### Finding the pressure that gives WSiSn2O8 (R3m) its wanted mean nearest-neighbour distance

Calculations with WC in SIESTA tell us at which pressure the mean nearest-neighbour distance of WSiSn2O8 (R3m) equals 1.7595 Å within 0.0005 Å. Only the settings 0, 0.5, 1 and 2 GPa are available for a run, and the search stays within them.

The search begins at 0 GPa, which gives 1.7705 Å. So far the value is too high. We know that pressure usually brings the atoms closer together. This points to 1 GPa as the next setting, and it yields 1.7649 Å. From a straight line through the last two points, the target lies at about 1.96 GPa. The nearest setting, 2 GPa, gives 1.7598 Å. With this value inside the tolerance, no further run is needed.